Calculations with FLEUR MaX-R8.1, using PBEsol, are performed candidate by candidate in order to find which of 10 crystals of four elements has a band gap of 1.19 eV, within 0.05 eV.

Each candidate's mean atomic mass is known from the outset and appears in the table that follows.

```
candidate,structure,mean atomic mass (u)
Nb4BCO2,P-3m1,53
InGaZnO4,Imma,45
YSc2AlN4,I4/mmm,33
NbSi2Ge2C,P3m1,51
ZnGeCS,P3m1,46
Fe2Ni2PdPt3,Pmm2,115
Al2InAsP2,Imm2,51
K2GaAuCl6,Fm-3m,56
AlIn3AsP3,Amm2,67
In8NiCuAg2,P422,105
```

Among crystals of four elements, a higher mean atomic mass has generally gone together with a smaller band gap in earlier results. The search makes use of this.

First in line is InGaZnO4, with a calculated band gap of 1.61 eV.

The next candidate, AlIn3AsP3, has a higher mean atomic mass, namely 67 u, since the last result was too high. Its value is 0.87 eV.

Joining the last two results by a straight line suggests a mean atomic mass near 57 u. Among those left, K2GaAuCl6 (56 u) is the nearest and gives 0.00 eV.

Contrary to the rule of thumb, K2GaAuCl6 has moved away from the target, and so the mean atomic mass cannot be the only factor. We carry on with the remaining candidates. As the result falls short of the target, the next candidate should have a lower mean atomic mass. ZnGeCS, with 46 u, yields 1.20 eV.

This is the crystal that was sought, and the search ends after four runs.